**Candidates among crystals of space group P-4m2 that contain nitrogen with a prescribed density**

Which of 10 crystals of space group P-4m2 that contain nitrogen has a density of 17.4 g/cm³, within 0.1 g/cm³? Candidates were calculated one after another with PBE in VASP. Known values of the mean atomic mass for all candidates are given in the following table.

\begin{tabular}{lr}
\hline
candidate & mean atomic mass (u) \\
\hline
NbI2N & 90.2 \\
BSi2N & 20.2 \\
Si2GeN & 35.7 \\
W4N & 149.9 \\
Al3BN2 & 20.0 \\
Ga4PN3 & 44.0 \\
Ga3InN4 & 47.5 \\
Zr2BN3 & 39.2 \\
B3N2Cl & 16.0 \\
Ca3Zr2N & 52.8 \\
\hline
\end{tabular}

Guided by earlier results for crystals of space group P-4m2 that contain nitrogen, candidates were chosen on the basis that a higher mean atomic mass mostly goes with a higher density among them.

Starting with Al3BN2, we obtain a density of 2.1 g/cm³. With the value below the target, we turned to W4N, whose mean atomic mass is higher at 149.9 u, giving 17.4 g/cm³. Accordingly, this is the crystal being sought, found after two runs.